# Finding the biaxial strain in the (010) plane that gives TeSe5 (C2) the strain normal to the plane we want

To find the biaxial strain in the (010) plane at which the strain normal to the plane of TeSe5 (C2) comes to -1.2 % (within 0.3 %), I did a series of PBE+D3(BJ) calculations with VASP. For the setting itself, the options are limited to -3, -1.5, +1.5 and +3 %.

First I tried -1.5 % and got 1.5 %. With the current value too high, and given that a crystal that is stretched in a plane usually gets thinner across it, the sensible next step was +1.5 %. It produced -1.3 %. That was close enough, so the search ended after two runs.